For H12C20S (P-1), we need the pressure at which its minimum direct gap comes to 0.60 eV within 0.01 eV. We find it with LDA runs in VASP 6.6.1. All crystal structures used here come from an earlier relaxation with rVV10. We can run at 0, 1, 2 and 3 GPa only.

A first run at 0 GPa returns 0.79 eV. Because the first run already sat at one end of the range and came out too high, the search can only move to one side. With 2 GPa, the result is 0.60 eV. That is close enough to the target of 0.60 eV, and the search stops here.